### The volume per atom of NbW2Si3Ge3 (I4mm) as a function of the biaxial strain in the (100) plane

At which biaxial strain in the (100) plane does the volume per atom of NbW2Si3Ge3 (I4mm) reach 14.108 Å³, within 0.030 Å³? We answer this with PBEsol calculations in VASP 6.6.1. We can run calculations at -2, -1, 0, +1 and +2 %, and at no other settings.

Our first run is at 0 % and gives 14.463 Å³.

So far the value is too high. Since stretching a crystal usually gives it more volume, the next run moves to the side that this points to, with -2 %, and gives 14.120 Å³. That is within the tolerance, so the search stops here.